The aim of this part of the work was to locate the biaxial strain in the (0001) plane for which the Fermi velocity of InHg (R-3m) equals 12.03 ×10⁵ m/s within a tolerance of 0.01 ×10⁵ m/s. The calculations were carried out with PBEsol in FLEUR. All calculations were performed on structures that had previously been relaxed with PBE. Since runs are possible only at -2.25, -1.5, -0.75 and 0 %, the answer is restricted to these values.

The first calculation, at 0 %, gives 11.91 ×10⁵ m/s. The opening run used an extreme setting and fell short of the target. This left settings on only one side to test, so -1.5 % was tried next and yielded 12.10 ×10⁵ m/s. Drawing a straight line through the last two points suggests that the target is reached at roughly -0.95 %. At the nearest available setting, -0.75 %, the calculation yields 12.03 ×10⁵ m/s. This value lies within the tolerance, so the search was complete after three runs.